The aim was a shear modulus of 59.1 GPa for Si2GeSn (P31m), within 1.0 GPa, by varying the share of Ge replaced by C. Calculations used PET-MAD-S 1.6 in UPET. Only 0, 33.3, 66.7 and 100 % are available as settings for the runs.

We started at 33.3 %. This gives 49.1 GPa. This is too low. To find the direction, we made a second run at 66.7 %, which gives 59.2 GPa. The search ends at 66.7 %, which gives 59.2 GPa. This took two runs.